Log: in-plane stress of MgZnSe2 (P3m1) as a function of biaxial strain in the (0001) plane

I am searching for the biaxial strain in the (0001) plane that brings the in-plane stress of MgZnSe2 (P3m1) to 1.355 GPa, within 0.100 GPa. Each run is a PBEsol+D3(BJ) calculation in SIESTA. My runs have to be done at one of -1.6, -0.8, +0.8 and +1.6 %.

Run 1 at −0.8 %: −0.728 GPa. So far the result is too low. I know that more stretching needs more tensile stress, so the next setting to try was +1.6 %. It gave 1.425 GPa. This is within tolerance, so the search ends after two runs.